# The density of Ba2TaIrO6 (P4/mmm) as the biaxial strain in the (001) plane is varied

Using LDA in SIESTA, we searched for the biaxial strain in the (001) plane at which Ba2TaIrO6 (P4/mmm) has a density of 9.103 g/cm³, within 0.030 g/cm³. Only 0, +1.5, +3 and +4.5 % are available as settings for the runs.

At +4.5 %, the result is 8.872 g/cm³. It is known that stretching a crystal usually lowers its density. The result so far was too low, so the next setting was +3 %. This gave 9.086 g/cm³. The target was 9.103 g/cm³, and this result is within the tolerance. The search ended after two runs.